# A search over the strain along [0001] under uniaxial stress for a chosen volume per atom of Si2GeSn (R3m)

We determine, through calculations with PBE in Quantum ESPRESSO, the strain along [0001] under uniaxial stress at which the volume per atom of Si2GeSn (R3m) equals 24.77 Å³ within 0.02 Å³. Runs were possible at -1, -0.5, 0, +0.5 and +1 % and at no other settings, which limits the question to these points.

We begin at 0 %, which yields 24.85 Å³. The value so far was too high. Because stretching a crystal usually gives it more volume, the next run used −1 %, which gave 24.70 Å³.

From the last two runs, a linear estimate puts the target at roughly −0.53 %. At −0.5 %, the closest setting available, the result is 24.78 Å³. The value is therefore acceptable, and the search concludes after three runs in total.